## Screening crystals of space group R3m by band gap

Which of these 10 crystals of space group R3m has a band gap of 2.135 eV, within 0.080 eV? We find out by running PW91 in SIESTA 5.4.2 on one candidate at a time. Before these calculations, we relax the crystal structures with a different method, PBEsol. Here is the mean atomic mass for all the candidates, known before we begin:

```
candidate    mean atomic mass (u)
K2TaNbO6                     44.8
Zn2Pb2As3P                  100.1
Al4InSb2As3                  69.1
Cd4HgTe5                    128.8
Nb2Co7Mo4                    75.5
Pt4Si3Ge                    117.2
NbVCS                        47.0
Be2Pb2As3P                   86.0
BaSrTi2O6                    41.7
Mg2Zn3Se2S3                  49.9
```

Here the mean atomic mass helps us. For crystals of space group R3m, earlier results show that a higher mean atomic mass mostly means a smaller band gap, so we pick candidates accordingly.

First up is K2TaNbO6. It comes out at 1.946 eV.

That is too low, so we pick a crystal with a lower mean atomic mass: BaSrTi2O6, at 41.7 u, which gives 2.109 eV.

So this is the crystal we are looking for, and we stop after two runs.